Here we go through 12 crystals that contain silicon, calculating the refractive index of one at a time with r2SCAN in the unnamed plane-wave code, until one reaches 2.82 within 0.05.

From earlier calculations, the candidates have the following band gaps.

```
candidate     structure  band gap (eV)
Mg2SiGeN4          P2_1            4.1
BeCu2SiSeS3          Cm            1.6
BeAl2SiP4         I-42m            1.6
SiCN2            Pmn2_1            2.0
ZrSi7C8              Pm            1.9
Y2Si2O7          P2_1/m            6.0
CdSiAsP      I2_12_12_1            1.5
Mg3ZnSiSnO8         R3m            3.0
Mg2SiGeN4           I-4            4.0
GaCuSiSe4           I-4            1.9
SiO2             C222_1            6.3
SiO2             P6_222            6.3
```

Earlier results for crystals that contain silicon show that those with a larger band gap mostly have a lower refractive index. This guides the choice of candidates.

Our first choice is SiCN2, with a result of 2.27. We need a higher value, so we choose CdSiAsP with its smaller band gap of 1.5 eV. It gives 3.23. This is too high, so we go to a crystal with a larger band gap: ZrSi7C8, whose band gap is 1.9 eV. It gives 2.85. This is the crystal we were after, which ends the search after three runs.